### Finding a crystal with a given density among crystals that contain zirconium

Which of 10 crystals that contain zirconium has a density of 6.23 g/cm³, within 0.10 g/cm³? We calculated the density with PBE in VASP, one candidate at a time.

The known mean atomic mass of every candidate is listed below.

\begin{tabular}{lr}
\hline
candidate & mean atomic mass (u) \\
\hline
ZrV3 (Cu3Au type) & 61.01 \\
LaZr (P4/mmm) & 115.07 \\
Zr11Al6Si6 (Amm2) & 57.99 \\
ZrAl3N4 (P4/mmm) & 28.52 \\
ZrMo2C2 (P4/nmm) & 61.43 \\
Zr7Ge (P-6m2) & 88.90 \\
Zr2Ta3O2 (P6/mmm) & 108.19 \\
ZrH5 (P-3m1) & 16.04 \\
ZrAl2 (P1) & 48.40 \\
Zr2TiB2 (I4/mmm) & 50.39 \\
\hline
\end{tabular}

We guided the choice by a trend seen in earlier results for crystals that contain zirconium. Those with a higher mean atomic mass mostly show a higher density.

1. Zr7Ge was calculated first. It gives 6.54 g/cm³.
2. The result exceeds the target. ZrV3, with its lower mean atomic mass of 61.01 u, gives 6.25 g/cm³.

It is therefore the crystal we were looking for. The search took two runs.